At which biaxial strain in the (001) plane does the volume per atom of CePd2Si2 (I4/mmm) reach 17.45 Å³, within 0.03 Å³? We answer this with PET-OMat-S calculations in UPET 0.3.1. The search is limited to -2.4, -1.6, -0.8 and 0 %. Runs at other settings are not possible.

Starting at 0 % yields 17.66 Å³. Because stretching a crystal usually gives it more volume, a result that is too high calls for a move toward -0.8 %. That run gives 17.53 Å³. A straight line through the last two runs reaches the target near -1.29 %. The closest available setting is -1.6 %, which gives 17.39 Å³. We found no setting within the tolerance. The target of 17.45 Å³ lies between the values for -1.6 % and -0.8 %. Of these, -1.6 % is closer, at 17.39 Å³. Interpolating between the two gives roughly -1.26 %.